### Searching films that contain silicon for a given work function

Which of 9 films that contain silicon has a work function of 2.970 eV, within 0.040 eV? Candidates are calculated one at a time, using r2SCAN in GPAW.

The table lists the mean nearest-neighbour distance for each candidate. The values come from earlier calculations.

\begin{tabular}{lrrr}
\hline
candidate & crystal structure & film & mean nearest-neighbour distance (Å) \\
\hline
Hf3Si2(100) & P4/mbm & 10.5 Å & 2.610 \\
TiSi(010) & Cmmm & 12.3 Å & 2.641 \\
Ti2SiGe(100) & Pmn2\_1 & 9.2 Å & 2.498 \\
VCoSi(110) & half-Heusler & 5.7 Å & 2.264 \\
WMoSi3Ge(010) & Amm2 & 4.6 Å & 2.524 \\
W2MoSi6(001) & C222 & 13.2 Å & 2.500 \\
HfVSi(100) & P4/nmm & 3.6 Å & 2.528 \\
BaSi2(10-11) & CdI2 type & 11.6 Å & 2.714 \\
Pt2SiGe(100) & Pmn2\_1 & 7.3 Å & 2.405 \\
\hline
\end{tabular}

Earlier results cover films that contain silicon. In these, the work function is mostly smaller where the mean nearest-neighbour distance is larger. The search uses this as a guide.

The opening candidate, TiSi(010), yields 3.542 eV.

That is too high. The next candidate has a larger mean nearest-neighbour distance: BaSi2(10-11), at 2.714 Å. It gives 2.974 eV.

The result matches 2.970 eV. This crystal is the answer.